The aim is to find the share of Si replaced by C at which the density of Si (diamond) reaches 3.266 g/cm³, within 0.030 g/cm³. This is determined from revPBE calculations in ABINIT. Only the following settings can be computed: 0, 37.5, 62.5, 75 and 100 %.

At 0 %, the first calculation gives 2.255 g/cm³. Starting from an extreme setting gave a value that is too low. That leaves settings on one side only, and the next run, with 37.5 %, gives 2.856 g/cm³. Fitting a straight line to the last two results puts the target near 63 %. The run is made at 62.5 %, the nearest available setting, giving 3.204 g/cm³. The last step went the right way but not far enough, so the next run is at 75 %. It gives 3.270 g/cm³. With this result the target of 3.266 g/cm³ is met within the tolerance, after four runs in total.